## The band gap of films that contain oxygen and the choice of a crystal

The task is to find which of 11 films that contain oxygen has a band gap of 3.22 eV, within 0.20 eV. The band gap is calculated with PBEsol in VASP 6.6.1, one candidate at a time. Earlier calculations give the mean nearest-neighbour distance of every candidate. These values are collected in the following table.

| candidate | crystal structure | film | mean nearest-neighbour distance (Å) |
|---|---|---|---|
| Al2O3(0001) | P3_121 | 5.5 Å | 1.70 |
| BeO(11-20) | wurtzite | 10.8 Å | 1.60 |
| V2Cd2O7(110) | C2/m | 5.4 Å | 1.80 |
| LuTaO4(010) | P2/c | 10.8 Å | 1.95 |
| Sr2TiO4(001) | I4/mmm | 18.8 Å | 2.11 |
| ZnO(110) | rock salt | 9.0 Å | 2.05 |
| Mg2CdO3(100) | C2/m | 6.6 Å | 2.12 |
| ScGaO3(001) | Pnma | 7.5 Å | 1.96 |
| Na2LiSbO4(11-20) | P-6m2 | 5.4 Å | 1.94 |
| Ti2N2O(010) | Cmc2_1 | 12.0 Å | 1.82 |
| ZrTiO4(001) | C2/m | 14.4 Å | 1.92 |

Earlier results for films that contain oxygen show that those with a larger mean nearest-neighbour distance mostly have a smaller band gap. This guides the choice of the next candidate.

The first candidate is Ti2N2O(010), whose band gap comes out as 2.00 eV.

The result lies below the target. We therefore turn to a crystal with a smaller mean nearest-neighbour distance, namely Al2O3(0001) (1.70 Å), and obtain 3.48 eV.

Too high. Following the rule of thumb, we choose V2Cd2O7(110), whose mean nearest-neighbour distance of 1.80 Å is larger, and find 2.57 eV.

The search therefore finishes without finding the crystal it was meant to find. From the values obtained and the rule behind the choice of candidates, one expects that crystal to have a mean nearest-neighbour distance in the range from 1.70 Å to 1.80 Å. The candidates still untried all lie outside this range. The closest value seen so far is 3.48 eV, obtained for Al2O3(0001).